## Which strain along [0001] under uniaxial stress gives GaInSb2 (R3m) the wanted density

This entry looks for the strain along [0001] under uniaxial stress at which GaInSb2 (R3m) has a density of 5.600 g/cm³, within 0.005 g/cm³. The runs use PET-OMAD-S in UPET 0.3.1. No setting other than -1, 0, +1 and +2 % is open for a run.

Starting at 0 % gives a value of 5.628 g/cm³. A value that is too high calls for a change of setting. It is known that stretching a crystal usually lowers its density. This points to +1 %. With +1 %, the value is 5.597 g/cm³. That is within the allowed distance from 5.600 g/cm³. The search is complete. Interpolation between the runs puts an exact value of 5.600 g/cm³ at about +0.90 %.